The question is which strain along [0001] under uniaxial stress gives Ti2CN (P-3m1) a volume per atom of 10.09 Å³, allowing a deviation of 0.01 Å³. I answer it with Quantum ESPRESSO, at the PBE level. The available settings are limited to 0, +0.75, +1.5 and +2.25 %. No other settings can be run.

At 0 % the result is 9.95 Å³. The value so far is too low. Since stretching a crystal usually gives it more volume, I move to +1.5 %, which gives 10.05 Å³. A straight line through the last two runs reaches the target at about +2.10 %. The nearest setting available is +2.25 %, which gives 10.10 Å³. With this value inside the tolerance, the search is complete after three runs.